We want the biaxial strain in the (001) plane at which ZrN (rock salt) has a density of 7.26 g/cm³. A tolerance of 0.02 g/cm³ is allowed. The runs use PBEsol in Quantum ESPRESSO. Only 0, +1.2, +2.4 and +3.6 % can be used as settings.

The first run is at 0 %. It gives 7.41 g/cm³. The value so far is too high. Since stretching a crystal usually lowers its density, the next setting is +2.4 %. It gives 7.14 g/cm³. Draw a straight line through the last two points. It hits the target near +1.3 %. The next run is at +1.2 % and gives 7.27 g/cm³. That is close enough to 7.26 g/cm³. We stop here.